# Strain along [001] under uniaxial stress required for a target density in Y2FeCo3B4 (C222)

The strain along [001] under uniaxial stress at which the density of Y2FeCo3B4 (C222) reaches 6.430 g/cm³, within 0.007 g/cm³, is sought by calculations with PBEsol in VASP. Runs are possible only at the following settings: 0, +1.2, +2.4 and +3.6 %.

The initial calculation is performed at 0 % and yields 6.522 g/cm³.

Because stretching a crystal usually lowers its density, and the value so far is too high, the search was moved to +1.2 %. A value of 6.477 g/cm³ was found.

The last two runs, joined by a straight line, point to about +2.5 %. The nearest setting that can be used is +2.4 %, where 6.432 g/cm³ is found.

The result is close enough to 6.430 g/cm³, so the search is ended. In total, three runs were made.